The aim was to find the thickness of a film with (110) faces that brings the ionisation energy of Zn2SiO4 (I-42d) to 7.640 eV, within 0.005 eV. I calculated it with PBEsol in GPAW. The answer has to come from runs at 5, 7.5, 9.9 and 12.4 Å, as I cannot run at any other setting.

At 9.9 Å, the first run gives 7.724 eV. Since the result is too high and one run cannot show the direction, I ran a second calculation at 5 Å. The result is 7.637 eV. That result lies close enough to the target of 7.640 eV, and the search stops after two runs.